### Adjusting the biaxial strain in the (001) plane to give NaLaZr2O6 (I-42m) a chosen volume per atom

Here I looked for the biaxial strain in the (001) plane that gives NaLaZr2O6 (I-42m) a volume per atom of 14.45 Å³, allowing a deviation of 0.06 Å³. All runs used SevenNet-0 in SevenNet 0.13.0. Keep in mind that we can only run the calculations at -3, -1.5, 0, +1.5 and +3 %, so the answer has to be one of those settings.

I started at 0 %, which gives 13.98 Å³. The current result is too low, and stretching a crystal usually gives it more volume. Putting those two together, the next setting to try was +1.5 %. It gave 14.28 Å³.

A linear estimate from the last two runs suggests +2.4 %. I ran the nearest available setting, +3 %, and got 14.59 Å³. No setting hits the target. The results for +1.5 % and +3 %, which are neighbours in the range, bracket 14.45 Å³, but neither is within the tolerance. The closer of the two is +3 %, at 14.59 Å³. A straight line between them reaches 14.45 Å³ at about +2.3 %.

Here are the same runs again as a table, in the order they were done.

| strain (%) | volume per atom (Å³) |
|---|---|
| 0 | 13.98 |
| 1.5 | 14.28 |
| 3 | 14.59 |